To find which of 11 crystals of three elements has a minimum direct gap of 3.760 eV within 0.100 eV, I calculated the candidates one by one with SCAN in VASP 6.6.1. The structures used here are those obtained from an earlier relaxation with PBEsol. For all candidates, the mean atomic mass is known beforehand. The values are listed below.

```
candidate  structure  mean atomic mass (u)
Al3In2P5        Imm2                  46.5
In3As2P         Imm2                  87.5
InAlSb2        P-4m2                  96.3
LiPN2          I-42d                  16.5
Ge2SnO6         C222                  40.0
Cd4HgTe5          Cm                 128.8
NaNbO3           R3m                  32.8
W3MoO12         I4mm                  52.5
SnAsO3         Fm-3m                  48.3
SnPb6S7          R-3                 113.3
KGaO2       P6_3/mmc                  35.2
```

Among crystals of three elements, a higher mean atomic mass has mostly gone with a smaller minimum direct gap in earlier results, and I chose candidates accordingly. For the first candidate, SnPb6S7, the calculation gives 0.308 eV. Since the result falls short of the target, the next candidate has a lower mean atomic mass. I took NaNbO3 (32.8 u) and obtained 3.748 eV. The search therefore ends here, with this crystal as the one sought.